Goal: the biaxial strain in the (0001) plane where Te (P3_121)'s density comes to 5.903 g/cm³, within 0.020 g/cm³. Calculations are done with r2SCAN in the unnamed code. We can run the calculation at -2, -1, 0, +1 and +2 % only.

We begin at 0 % and get 5.818 g/cm³.

The result is too low. Recall that stretching a crystal usually lowers its density. We therefore try -2 % and get 5.989 g/cm³.

Draw a straight line through the last two results. It meets the target near -1.0 %. So the next run is at -1 %, which gives 5.902 g/cm³.

This is within the tolerance. The search ends.